The aim is to find the biaxial strain in the (010) plane at which Au2IBr (Amm2) has a mean nearest-neighbour distance of 2.6073 Å, within 0.0020 Å. Method: PBE+D3(BJ) in the unnamed code. The search is limited to -2, -1, 0, +1 and +2 %, as runs at other settings are not possible.

The first run, at +2 %, gives 2.6356 Å. The current value is too high. It is known that stretching a crystal usually moves its atoms apart. This points to 0 %, and the run there gives 2.6186 Å. By a straight line through the last two points, the target lies at about -1.3 %. -1 % is the nearest setting and gives 2.6080 Å. Close enough to the target. Search finished after three runs.

For reference, the runs above are listed here in the order they were done.

| strain (%) | mean nearest-neighbour distance (Å) |
|---|---|
| 2 | 2.6356 |
| 0 | 2.6186 |
| -1 | 2.6080 |